**Screening films with (010) faces that contain oxygen for a target band gap**

Task: find which of 14 films with (010) faces that contain oxygen has a band gap of 3.206 eV, within 0.100 eV. The band gap is calculated for one candidate at a time with PBE in CP2K.

The table lists the mean nearest-neighbour distance for each candidate, taken from earlier calculations.

```
candidate,crystal structure,film,mean nearest-neighbour distance (Å)
Hf3Sn3S2O10(010),–,"10 Å, S at the surface",2.09
TaNO(010),P2_1/c,10.1 Å,1.98
HfWO4(010),Cmmm,14.0 Å,2.00
HfSnO4(010),–,"10 Å, O at the surface",2.02
Ta2O5(010),Pmmn,6.6 Å,1.92
ZrHfS2O2(010),–,"7 Å, S at the surface",2.18
WMoO4(010),Cmmm,14.0 Å,1.96
SiGeO4(010),Cmmm,15.3 Å,1.82
ZrHfO4(010),Cmmm,13.8 Å,2.02
Cd2SnO4(010),–,"10 Å, Cd at the surface",2.14
TiO2(010),Pnma,7.5 Å,1.83
SnSiO4(010),Cmmm,6.4 Å,1.87
Nb2O5(010),Pmmn,12.9 Å,1.87
YNbO4(010),P2/c,10.8 Å,1.95
```

Within films with (010) faces that contain oxygen, candidates with a larger mean nearest-neighbour distance have mostly shown a smaller band gap in earlier results, which directs the selection. HfSnO4(010) comes first and gives 1.130 eV. The result lies below the target, so the search moves to a smaller mean nearest-neighbour distance. TiO2(010), at 1.83 Å, gives 3.215 eV. The search stops here, since this crystal matches 3.206 eV.